**Target substitution energy: a search among point defects in crystals that contain tungsten**

Search over 8 point defects in crystals that contain tungsten. Target substitution energy: 0.121 eV within 0.030 eV. Each candidate is a separate LDA calculation in the unnamed code. The following table gives the change in volume per atom of each candidate. All values come from earlier calculations.

\begin{tabular}{lrrr}
\hline
candidate & crystal structure & defect & change in volume (\%) \\
\hline
WSiGe & Cmmm & Sb-doped, cell of 36 atoms & 1.93 \\
WMo2C3 & P-6m2 & V-doped, cell of 24 atoms & -1.07 \\
Ti5WC6 & C2/m & B-doped, cell of 36 atoms & 0.54 \\
TiTaW2Mo4 & R-3m & Hf-doped, cell of 32 atoms & 0.81 \\
TiWC2 & R-3m & B-doped, cell of 52 atoms & 0.29 \\
Ta2W2CN3 & Cmm2 & Nb-doped, cell of 32 atoms & 0.38 \\
W2Se3S & P3m1 & Te-doped, cell of 24 atoms & 1.80 \\
Nb2VWO8 & P2/m & F-doped, cell of 24 atoms & 0.14 \\
\hline
\end{tabular}

Among point defects in crystals that contain tungsten, a larger change in volume per atom mostly goes with a higher substitution energy. This is known from earlier results. The search uses it to pick candidates. The first candidate is Te-doped W2Se3S. Its substitution energy comes out as 0.891 eV. The value is too high, so the search moves to a smaller change in volume per atom. B-doped Ti5WC6 has 0.54 %, and its result is 0.443 eV. Too high. So the next pick has a smaller change in volume per atom. B-doped TiWC2, with 0.29 %, gives 0.094 eV. This is the crystal the search was for. The search ends.